# Pressure as a handle on the change in volume per atom of InAuI4 (C2/m)

For InAuI4 (C2/m), the task is to tune the pressure until the change in volume per atom is -5.1 % to within 0.4 %. The calculations were done with PBE+D3(BJ) in VASP 6.6.1. Keep in mind that runs are only possible at 1, 2, 3 and 4 GPa, so the answer has to be one of those settings.

Starting at 4 GPa, the result is -13.1 %.

Since the first run used an extreme setting and its value was too low, the search can only move one way from there. The next run, with 2 GPa, gave -8.2 %.

Going by a straight line through the previous two points, the target should be near 0.7 GPa. At 1 GPa, the nearest setting on offer, the result is -4.9 %.

That sits within the tolerance of the target, so no further runs are needed. Total: three runs.